Which of 12 crystals that contain titanium has a density of 6.14 g/cm³, within 0.10 g/cm³? To find out, the density is calculated with PET-OMAD-S in UPET 0.3.1, one candidate at a time. What is known beforehand is the mean atomic mass of each crystal, listed in the table below.

```
candidate,structure,mean atomic mass (u)
ZrTiN2,C2/m,42
TiCr3Al2C2,P3m1,35
Ti3V3GaGe,R3,55
Ti3Al4Pt,Pm,56
TiWSiC,R3m,68
Ti2AlC,P6_3/mmc,34
BaTiF6,R-3m,37
Ba3ZrTi2O9,Pmm2,50
TiTaAlC,P-6m2,67
ZrTiGe2,Amm2,71
TiNiSb,half-Heusler,76
Sr3Ti2O7,I4/mmm,39
```

The choice is guided by a trend seen in earlier results for crystals that contain titanium: those with a higher mean atomic mass mostly have a higher density as well.

To start with, TiTaAlC is calculated and gives 8.04 g/cm³. Being too high, the result points towards a lower mean atomic mass, so Ba3ZrTi2O9 is tried next. Its mean atomic mass is 50 u, and it yields 6.12 g/cm³. That falls inside the tolerance, so this is the crystal the search set out to find.